**Locating a prescribed band gap within crystals that contain yttrium**

Among 12 crystals that contain yttrium, one with a band gap of 2.5 eV, within 0.1 eV, is wanted. Calculations with r2SCAN in VASP treat one candidate at a time. The structures used here come from an earlier relaxation with PBEsol.

The mean atomic mass of every candidate is already known. The table lists it.

| candidate | mean atomic mass (u) |
|---|---|
| YScN2 (P4/mmm) | 40 |
| YAlInN3 (P2_1) | 45 |
| Y8Te3SO8 (P4/mmm) | 63 |
| Y2GaInO6 (P-6m2) | 46 |
| YScO3 (R3c) | 36 |
| YCo2Si2 (I4/mmm) | 53 |
| YTiGe (P4/nmm) | 70 |
| YIn2Cu3O6 (C2/m) | 50 |
| LiYAgP2 (Pmmm) | 53 |
| Y2Mg3In3 (P-6m2) | 74 |
| YSc2N3 (P-3m1) | 37 |
| YAl2InO6 (Cm) | 35 |

Among crystals that contain yttrium, a higher mean atomic mass has in earlier results mostly gone together with a smaller band gap. The search draws on this tendency.

For YScO3, the first candidate, the calculation yields 5.2 eV.

The value lies above the target. A higher mean atomic mass is called for, and YCo2Si2, at 53 u, gives 0.0 eV.

A straight line through the last two results puts the target at a mean atomic mass of about 45 u. Among the remaining candidates, YAlInN3 comes nearest with 45 u, and it gives 2.5 eV.

The tolerance is satisfied. The search ends with this crystal.